# Tuning the ionisation energy of InBiSe3 (single layer) through the strain along the line at right angles to a shortest lattice vector under uniaxial stress

To find the strain along the line at right angles to a shortest lattice vector under uniaxial stress at which InBiSe3 (single layer) attains an ionisation energy of 6.062 eV, within 0.007 eV, we performed a series of LDA calculations with VASP. Structural relaxation had been carried out separately with PBE before the properties were computed. Since runs are possible only at 0, +1.2, +2.4 and +3.6 %, the answer is restricted to these values.

An initial calculation at 0 % yields 5.982 eV. The opening run used an extreme setting and fell short of the target. This left settings on only one side to test, so +1.2 % was tried next and yielded 6.010 eV. The straight line defined by the last two results crosses the target at approximately +3.4 %, so the next run was made at +3.6 %, the nearest available setting. It yields 6.077 eV. As the target is bracketed by +1.2 % and +3.6 %, we next calculated at +2.4 %, which lies between them, and found 6.043 eV. Between the neighbouring settings +2.4 % and +3.6 % the result passes the target of 6.062 eV, yet neither setting gives a value within the tolerance, so the search concluded without a match. The nearer result belongs to +3.6 % (6.077 eV), and interpolating linearly suggests the target would be met at about +3.1 %.

The following table reports each of these runs in turn, following the order in which they were performed.

```
strain (%)  ionisation energy (eV)
0                            5.982
1.2                          6.010
3.6                          6.077
2.4                          6.043
```